The target is a volume per atom of 7.19 Å³ for AlB2N3 (I-4m2), within 0.02 Å³. I varied the biaxial strain in the (001) plane and calculated each setting with PBEsol in VASP. At the moment the only settings I can compute are -1.6, -0.8, 0, +0.8 and +1.6 %.

Starting at 0 %, I got 7.28 Å³.

The current value is too high. The relevant fact here is that stretching a crystal usually gives it more volume. Following it, the next setting is -1.6 %. That run gives 7.11 Å³.

Drawing a straight line through the last two points puts the target near -0.85 %. The nearest setting I can use is -0.8 %. It gives 7.19 Å³.

This is close enough to 7.19 Å³. The search ends after three runs.